We search 12 crystals of space group P-4m2 for a density of 6.0 g/cm³, allowing a deviation of 0.1 g/cm³. The calculations, one candidate at a time, use PBE in the unnamed code. Below you find the mean atomic mass of each candidate, taken as known before the search starts.

| candidate | mean atomic mass (u) |
|---|---|
| Be2SeS | 32 |
| Ga6BiSb5 | 103 |
| Ti2Co2SbAs | 68 |
| V3Ga2Ni3N2 | 50 |
| GaAlAs2 | 62 |
| Ga4P3N | 48 |
| Tl6BiSb5 | 170 |
| MgZnO2 | 30 |
| Li2MnCoP2 | 32 |
| AlBAs2 | 47 |
| CdHgS2 | 94 |
| FeNi3PtIr3 | 125 |

For crystals of space group P-4m2, earlier results suggest that a higher mean atomic mass mostly goes with a higher density. This trend helps us decide which candidate to try next.

Our first choice is Ga4P3N. Its density is 4.4 g/cm³. Too low. A crystal with a higher mean atomic mass should bring us closer, so we try GaAlAs2 with 62 u, which gives 4.3 g/cm³. Contrary to the rule of thumb, GaAlAs2 takes us further from the target. Clearly the mean atomic mass does not decide everything, and the search goes on. Because the value is below the target, we look for a higher mean atomic mass and take CdHgS2 (94 u). Its result is 5.9 g/cm³. This crystal is therefore the one we were looking for, and the search ends here.